# Searching crystals of space group P1 for a target band gap

Which of 13 crystals of space group P1 has a band gap of 1.618 eV, within 0.100 eV? This is found by calculations with r2SCAN in GPAW, one candidate at a time. Relaxation of the structures was done beforehand, with PBEsol. The table below gives the known mean atomic mass of every candidate.

```
candidate       mean atomic mass (u)
Al2Ga4PN5                         36
Al3Ga5Te2Se2S4                    61
Sc2TaNbO8                         41
AlGa5As4P2                        61
AlGa2In2As5                       77
YScTa2O8                          52
ScAl4Ga2InO12                     30
Al4GaAs2P3                        42
Si2As3PO14                        27
AlGa3Pb2O8                        56
GeSnSeS3                          61
Cd2GeSnP4                         68
NaLiLa2Ti4O12                     35
```

Among crystals of space group P1, a higher mean atomic mass has mostly been found together with a smaller band gap. The choice of candidates is guided by this.

The search begins with ScAl4Ga2InO12. It gives 4.056 eV. The value is too high. The next candidate, Al3Ga5Te2Se2S4, has a higher mean atomic mass (61 u). For it, 1.629 eV is obtained. The crystal sought has therefore been found.